Sequential PBEsol calculations in SIESTA 5.4.2 are used to identify, among 9 crystals that contain potassium, a crystal with a net spin moment per atom of 0.503 μB within 0.010 μB. From earlier calculations, the candidates have the following densities of states near the Fermi level:

| candidate | DOS within 0.2 eV of the Fermi level (states/eV per atom) |
|---|---|
| K2MoCl6 (Fm-3m) | 0.5 |
| KFe2As2 (I4/mmm) | 0.8 |
| KTiS2 (R-3m) | 0.7 |
| RbKRhF6 (F-43m) | 0.8 |
| KVSeO (Pmm2) | 0.4 |
| K2LiFeH6 (P4/mmm) | 0.5 |
| KNaVF6 (F-43m) | 0.8 |
| K2RhF6 (P-3m1) | 0.8 |
| K2LiMnF6 (Fm-3m) | 0.4 |

For crystals that contain potassium, a smaller net spin moment per atom is mostly found together with a higher density of states near the Fermi level, according to earlier results. Candidates are chosen accordingly. The search starts with KFe2As2: 0.349 μB. The result is too low. Next is a crystal with a lower density of states near the Fermi level: KTiS2, with 0.7 states/eV per atom. It gives 0.000 μB. KTiS2 departs from the assumed trend, so factors other than density of states near the Fermi level also contribute. The search continues. Since the result is below the target, a crystal with a lower density of states near the Fermi level is chosen next. This is KVSeO, whose density of states near the Fermi level is 0.4 states/eV per atom, and it gives 0.500 μB. As this result lies within tolerance of the target value, this crystal is the one sought.